**Search among crystals of space group Amm2 for a given density**

Which of 9 crystals of space group Amm2 has a density of 4.3 g/cm³, within 0.1 g/cm³? Candidates are calculated one at a time with PBE+D4 in CP2K. Candidates and their known mean atomic mass:

```
candidate     mean atomic mass (u)
Zn3CdSe4                        78
AlBAs2                          47
Al3BSb2As2                      61
Zn3CdO4                         47
AlBN2                           16
Ga3PN2                          45
AlBP2                           25
Ga2In4Sb3As3                    99
Al3GaSb3P                       68
```

In earlier results on crystals of space group Amm2, mean atomic masses and densities mostly rise together, a higher mean atomic mass going with a higher density. The search relies on this.

1. AlBAs2 comes first and gives 3.9 g/cm³.
2. This is too low, so the next candidate has a higher mean atomic mass: Al3BSb2As2, with 61 u. It gives 4.3 g/cm³.

The crystal therefore meets the target 4.3 g/cm³, which completes the search.